For Mg3ZnO4 (P4/mmm), the thickness of a film with (110) faces is sought at which the band gap equals 2.325 eV within 0.004 eV. All runs use PBEsol in VASP 6.6.1. Of all possible settings, only 4.2, 6.3, 8.5 and 10.6 Å are covered by calculations.

A first calculation at 10.6 Å returns 2.431 eV. Too high a value at the very first setting, which lies at one end of the range, leaves settings on one side only. Of these, 6.3 Å is tried next and gives 2.327 eV. At 6.3 Å, with 2.327 eV, the target of 2.325 eV is met. The search took two runs.